**Search over biaxial strain in the (001) plane for the target volume per atom of SiO2 (C222_1)**

The goal is the biaxial strain in the (001) plane that brings the volume per atom of SiO2 (C222_1) to 15.1 Å³, with a tolerance of 0.1 Å³. The runs use r2SCAN in GPAW. For this question, the workflow performs runs at -2, -1, 0, +1 and +2 % and at no intermediate setting.

At 0 %, the first calculation yields 14.9 Å³.

The value so far is too low. Since stretching a crystal usually gives it more volume, the search moves to +2 %, which gives 15.5 Å³.

A straight line through the two latest results meets the target near +0.7 %, so the next run uses +1 % and returns 15.2 Å³.

This lies within the tolerance of the target, so the search ends here.